Among 9 crystals of space group C2/c, we seek one whose minimum direct gap is 3.46 eV within 0.10 eV, calculating candidates one by one with PBE in VASP. From earlier work, the volume per atom is available for each of the candidates, and is collected in the following table.

<table>
<tr><th>candidate</th><th>volume per atom (Å³)</th></tr>
<tr><td>NaMgBO3</td><td>10.3</td></tr>
<tr><td>MgP2O6</td><td>11.7</td></tr>
<tr><td>Zn3P2O8</td><td>13.8</td></tr>
<tr><td>TiGa2O5</td><td>10.5</td></tr>
<tr><td>Pb3TeSe2</td><td>31.8</td></tr>
<tr><td>Cs4SnO4</td><td>27.5</td></tr>
<tr><td>PdP2</td><td>17.1</td></tr>
<tr><td>Mg3Sc2N4</td><td>12.8</td></tr>
<tr><td>Li5ZrP3</td><td>17.9</td></tr>
</table>

Among crystals of space group C2/c, a larger volume per atom has generally gone together with a smaller minimum direct gap in earlier results. The search makes use of this.

1. The calculation for NaMgBO3, the first candidate, yields 3.61 eV.
2. Being too high, the result points towards a larger volume per atom. The choice falls on MgP2O6 (11.7 Å³), which gives 5.55 eV.
3. The result for MgP2O6 has moved away from the target, contrary to the rule of thumb, so the volume per atom is evidently not all that matters. The search continues nonetheless. As the result exceeds the target, the next candidate should have a larger volume per atom. Li5ZrP3, with 17.9 Å³, yields 0.94 eV.
4. A linear estimate places the target at a volume per atom of about 14.5 Å³, and the remaining candidate nearest to it is Zn3P2O8, whose volume per atom is 13.8 Å³. Its result is 3.42 eV.

This is the crystal that was sought, and the search ends after four runs.